The task: find the pressure at which the electron–phonon coupling constant of TaC (rock salt) comes to 0.83, within 0.01. The runs use r2SCAN in the unnamed code. For this search, the available settings are 0, 5, 10 and 15 GPa. Values in between cannot be calculated.

Run one is at 0 GPa. It yields 0.98. At the end of the range, the first run gave a value that is too high. That leaves settings on one side only. Next is 10 GPa, which gives 0.87.

Next comes a linear estimate. The last two runs point to about 13.6 GPa. At 15 GPa, the closest setting, the result is 0.83. The result matches 0.83 within the tolerance. We stop here.